Looking through crystals that contain gold for a crystal with a given minimum direct gap

The task is to find, among 9 crystals that contain gold, a crystal with a minimum direct gap of 1.31 eV, within 0.07 eV. Each candidate is calculated in turn with LAK in VASP 6.6.1. We took structures that had already been relaxed with PBEsol.

The table below gives the known mean atomic mass of each candidate.

```
candidate,structure,mean atomic mass (u)
Rb6CuAuO2,P-6m2,81
NaLa3Au2O6,C2/m,77
CuAuIBr,Pmm2,117
ScAuO2,P6_3/mmc,68
AuAsO2,R-3m,76
Cs2AuAsCl6,Fm-3m,75
KAuF4,I4/mcm,52
Cs6CuAuO2,P-6m2,109
AuBiO2,P3m1,109
```

Among crystals that contain gold, a higher mean atomic mass has mostly gone with a smaller minimum direct gap in earlier results, which helps us decide what to try. We start with KAuF4, whose minimum direct gap comes out as 2.98 eV. Too high. We move to Rb6CuAuO2, whose mean atomic mass is higher at 81 u, and get 1.29 eV. With this result within the tolerance, we have found our crystal after two runs in total.